### In search of the right biaxial strain in its plane: the band gap of Bi5SbS9 (single layer)

Calculations with LAK, performed in VASP, are used to locate the biaxial strain in its plane at which Bi5SbS9 (single layer) has a band gap of 1.25 eV, within 0.01 eV. The crystal structures used here had previously been relaxed with PBE. Calculations are available only at the following settings: 0, +1, +2 and +3 %.

The first run, at 0 %, gives 1.45 eV. Since the first run already used an extreme setting and its result came out too high, there was no choice about the direction of the next step. That step was +1 %, with a result of 1.34 eV. A straight line through the previous two results meets the target at approximately +1.8 %. Running at the nearest available setting, +2 %, gives 1.25 eV. The result falls within the tolerance, which concludes the search.